Finding the biaxial strain in the (001) plane that sets the band gap of AlP (zinc blende)

Goal: find the biaxial strain in the (001) plane that gives AlP (zinc blende) a band gap of 1.34 eV, to within 0.01 eV. Each run is a WC calculation in FLEUR MaX-R8.1. The relaxed structures come from PBE. The available settings are 0, +0.75, +1.5 and +2.25 %. No other settings can be run.

First run: +0.75 %, giving 1.41 eV. That is too high. We need a second point to see the trend and choose +2.25 %. The result is 1.26 eV. A straight line through the last two runs reaches the target near +1.45 %. The closest available setting is +1.5 %, which gives 1.34 eV. At +1.5 %, the value is 1.34 eV, close enough to 1.34 eV. Total: three runs.